For WTe2 (single layer), we search for the biaxial strain in its plane that yields an electron affinity of 3.470 eV, allowing a deviation of 0.020 eV. Each trial is a calculation with PBEsol in VASP. For this question we are restricted to runs at -0.8, 0, +0.8 and +1.6 %.

We begin at 0 %, where the calculation yields 3.550 eV. The value so far lies above the target. Since one run cannot show the direction to go, we try +0.8 % next and obtain 3.670 eV.

Drawing a straight line through the two latest results, we expect the target near -0.53 %. We therefore run at -0.8 %, the closest setting available, and obtain 3.478 eV. This meets the target of 3.470 eV within the tolerance, and so the search is finished.